We search among 11 crystals of space group R-3m for one whose maximum zone-centre phonon frequency without LO shift equals 371 cm⁻¹ to within 10 cm⁻¹. Each candidate is calculated in turn, using PET-OMat-S in UPET 0.3.1.

From earlier calculations, we know the mean nearest-neighbour distance of each candidate. The values are collected in the table below.

| candidate | mean nearest-neighbour distance (Å) |
|---|---|
| Sn5Te3Se2 | 3.12 |
| Al4Pb | 2.88 |
| Li4InAgSi2 | 2.66 |
| TiNb6N7 | 2.20 |
| NaRuO2 | 2.17 |
| AlCu | 2.60 |
| Fe2AsBr | 2.51 |
| Li3Fe3PtO8 | 2.08 |
| In2TeS | 2.96 |
| Ni4CuPdSn2 | 2.55 |
| Ta7Cu6 | 2.59 |

Since earlier results for crystals of space group R-3m show that a larger mean nearest-neighbour distance mostly goes with a lower maximum zone-centre phonon frequency without LO shift, the mean nearest-neighbour distance of each candidate serves as a guide in choosing which one to try.

The search begins with Al4Pb, which yields 316 cm⁻¹. That result is too low, so a crystal with a smaller mean nearest-neighbour distance comes next: Li4InAgSi2, whose mean nearest-neighbour distance is 2.66 Å. It gives 375 cm⁻¹. This is within the tolerance around the target of 371 cm⁻¹, so the crystal sought has been found.